To find which of 15 crystals that contain nitrogen has a Sommerfeld coefficient of 1.07 mJ/(K²·mol of atoms) within 0.05 mJ/(K²·mol of atoms), calculations with PBEsol+DMFT in w2dynamics 1.1.5 on the bands of Quantum ESPRESSO 7.5 were carried out candidate by candidate. Before the present calculations, all structures had been relaxed using r2SCAN. The DMFT results are for the paramagnetic state at 600 K. Earlier calculations have provided the quasiparticle mass enhancement for each candidate. These values are given below.

| candidate | mass enhancement |
|---|---|
| MnN (zinc blende) | 2.813 |
| Mo2AsN (Pmm2) | 1.146 |
| NbN (rock salt) | 1.114 |
| Ta4Cr3RuN4 (I4mm) | 1.244 |
| VW2N3 (R32) | 1.176 |
| ZrHfTiN3 (P3m1) | 1.104 |
| TaNbN2 (Pmm2) | 1.040 |
| Nb4N5 (I4/m) | 1.072 |
| Ta2V2CN (P3m1) | 1.215 |
| Ti2InN (P6_3/mmc) | 1.212 |
| V2W3N5 (P-6m2) | 1.144 |
| TaWMoN3 (R3) | 1.059 |
| TaNbN2 (P-3m1) | 1.060 |
| Nb2CrMoN2 (P4mm) | 1.150 |
| Nb4N3 (I4/mmm) | 1.100 |

Earlier results for crystals that contain nitrogen show that those with a larger quasiparticle mass enhancement mostly have a larger Sommerfeld coefficient. This relation was used to guide the choice of candidates.

The calculation for TaNbN2 (Pmm2), taken first, gave 0.08 mJ/(K²·mol of atoms). This result is too low, so a candidate with a larger quasiparticle mass enhancement was taken next: Ta4Cr3RuN4, with a quasiparticle mass enhancement of 1.244. It gave 1.09 mJ/(K²·mol of atoms). Since the result corresponds to the target of 1.07 mJ/(K²·mol of atoms), this crystal was taken as the one sought.